The question was which of these 10 crystals of four elements reaches a band gap of 0.903 eV, give or take 0.100 eV. I worked through them one by one with revTPSS in VASP 6.6.1. Before these calculations I had relaxed the crystal structures with r2SCAN.

These are the candidates, each with its known mean atomic mass:

```
candidate    structure  mean atomic mass (u)
Cd2SiH2O5         Imm2                  33.5
LiTi2AlO6         Pmm2                  22.6
Lu2BeP2S         P-6m2                  75.5
CoCu2PbSe4       I-42m                  88.6
Mg5Zn3Se4S4         Cm                  47.6
La2TiAlSe6       Fm-3m                  82.6
TaWSiC             R3m                 101.2
Si2GeSnTe8          P3                 105.7
Hf2TiGeO8           P2                  50.5
Si4Ge5Sn2C          Cm                  60.4
```

The choice was guided by earlier results on crystals of four elements: those with a higher mean atomic mass mostly have a smaller band gap. For Mg5Zn3Se4S4, my first calculation, I got 2.121 eV. The result exceeded the target, and a candidate with a higher mean atomic mass was chosen, Lu2BeP2S at 75.5 u. This gave 0.906 eV. That makes this the crystal I was after, matching 0.903 eV closely enough.